# A search for a wanted elastic constant C33 among crystals of space group P4/mmm

The question is which of 11 crystals of space group P4/mmm has an elastic constant C33 of 592.0 GPa, within 10.0 GPa. The elastic constant C33 is calculated for one candidate at a time, with PET-MAD-S 1.6 in UPET.

The mean nearest-neighbour distance of every candidate is known from earlier calculations. It is shown below.

<table>
<tr><th>candidate</th><th>mean nearest-neighbour distance (Å)</th></tr>
<tr><td>ZrSiN2</td><td>2.23</td></tr>
<tr><td>MoTeS6</td><td>2.35</td></tr>
<tr><td>Sr2PH</td><td>2.67</td></tr>
<tr><td>BaAlS2F</td><td>2.41</td></tr>
<tr><td>LuIn2Ge</td><td>2.99</td></tr>
<tr><td>NbRu2Mo</td><td>2.74</td></tr>
<tr><td>BeHgS2</td><td>2.57</td></tr>
<tr><td>TaNb2AlW4</td><td>2.77</td></tr>
<tr><td>Ta6PtRh</td><td>2.76</td></tr>
<tr><td>Cs2SnPbCl6</td><td>3.03</td></tr>
<tr><td>TiNbCN</td><td>2.18</td></tr>
</table>

For crystals of space group P4/mmm, earlier results link mean nearest-neighbour distance and elastic constant C33. When the mean nearest-neighbour distance is larger, the elastic constant C33 is mostly lower. This guides the search.

1. The first candidate is NbRu2Mo. Its elastic constant C33 comes out at 311.0 GPa.
2. The value is too low. We therefore choose a crystal with a smaller mean nearest-neighbour distance. That crystal is ZrSiN2, with 2.23 Å. It gives 382.0 GPa.
3. This result is too low. A crystal with a smaller mean nearest-neighbour distance is tried next. That is TiNbCN, with a mean nearest-neighbour distance of 2.18 Å. It gives 586.7 GPa.

This is within the tolerance of the target. This crystal is the one we were looking for.